PBEsol calculations in VASP 6.6.1 are used to find the biaxial strain in the (0001) plane at which the strain normal to the plane of AlPO4 (P3_121) equals -0.22 % to within 0.04 %. Runs are available at -1.6, -0.8, +0.8 and +1.6 % and at no other settings.

The first run, at -0.8 %, gives 0.19 %. The value obtained so far is too high. Since a crystal that is stretched in a plane usually gets thinner across it, the next run uses +0.8 %, which gives -0.24 %. This is within the tolerance, so the search is complete.